Among 8 crystals that contain strontium, one with a volume per atom of 20.1 Å³ within 0.7 Å³ is sought. revPBE calculations in VASP 6.6.1 treat one candidate at a time.

Candidates listed with their known mean atomic mass:

| candidate | structure | mean atomic mass (u) |
|---|---|---|
| Sr3SnO | Pm-3m | 80 |
| SrO | rock salt | 52 |
| SrCu2As2 | I4/mmm | 73 |
| SrVO3 | cubic perovskite | 37 |
| SrAuSi3 | I4mm | 74 |
| SrMn2P2 | P-3m1 | 52 |
| Rb3Sr | Cu3Au type | 86 |
| SrMg2 | P6_3/mmc | 45 |

Among crystals that contain strontium, a higher mean atomic mass has mostly gone with a larger volume per atom in earlier results. The choice of the next candidate relies on this, within crystals that contain strontium only.

Starting with Sr3SnO, the calculated volume per atom is 28.6 Å³.

Too high: the search moves to a lower mean atomic mass, choosing SrAuSi3 (74 u). The result is 20.1 Å³.

This crystal is the one that was looked for. No further candidates are checked.